Calculations with HSE06 in VASP are used to find the biaxial strain in the (001) plane at which Ta2O5 (C2/c) has a volume per atom of 12.119 Å³, within 0.010 Å³. Only the settings 0, +0.5, +1 and +1.5 % are available for runs.

A value of 12.092 Å³ results from the initial run at +0.5 %. The value obtained so far is too low. Since stretching a crystal usually gives it more volume, +1.5 % was run next, and 12.240 Å³ was obtained. The results at +0.5 % and +1.5 % bracket the target. A run at +1 % is therefore made and yields 12.166 Å³. Neither +0.5 % nor +1 % gives a result within the tolerance, although the target of 12.119 Å³ lies between them and no setting exists between the two. The best of them is +0.5 %, at 12.092 Å³. A straight line between their results meets 12.119 Å³ at about +0.68 %.

The runs are summarized in the following table in order of execution.

```
strain (%)	volume per atom (Å³)
0.5	12.092
1.5	12.240
1	12.166
```